**Finding a target minimum direct gap among crystals that contain lead**

Our goal is a minimum direct gap of 3.55 eV, within 0.10 eV, among 12 crystals that contain lead. We compute the minimum direct gap of one candidate after another with PBEsol in GPAW. The structures come from an earlier relaxation with PBE. Our starting point is the mean atomic mass of each candidate, listed below.

| candidate | mean atomic mass (u) |
|---|---|
| CdPb3Te3S (Pmm2) | 143.6 |
| CdPbS2 (R3m) | 95.9 |
| Pb3SeS2 (I4/mmm) | 127.4 |
| ScNbPb2O6 (Amm2) | 64.8 |
| Cs2SrPbCl6 (P4/mmm) | 77.3 |
| Ba2PbO4 (I4/mmm) | 78.0 |
| SrAl4PbTe8 (P422) | 101.7 |
| Ba2HfPbO6 (P4/mmm) | 75.6 |
| MgPbSeS (Pmm2) | 85.6 |
| HfSnPb2O6 (Pmm2) | 80.8 |
| SrHf2PbO6 (Amm2) | 74.8 |
| Pb2SeS (Pmm2) | 131.4 |

For crystals that contain lead, earlier results link a higher mean atomic mass to a smaller minimum direct gap in most cases. We let this steer the search. We begin the search with SrAl4PbTe8 and obtain 1.63 eV. Since the value lies below the target, we move to a lower mean atomic mass and take SrHf2PbO6, at 74.8 u. It yields 3.56 eV. This is the crystal we are looking for, so the search stops here.